The aim here is to find the strain along [001] under uniaxial stress at which the uniaxial stress of GaSb (zinc blende) equals 0.4 GPa to within 0.1 GPa. The calculations use PBEsol as implemented in GPAW 26.7.0. Calculations are available only at -1.6, -0.8, +0.8 and +1.6 %.

The search starts at −1.6 %, where the result is −0.9 GPa. So far the value is too low. It is known that more stretching needs more tensile stress. The next run accordingly used +0.8 % and obtained 0.5 GPa. With this result inside the tolerance, the search is complete.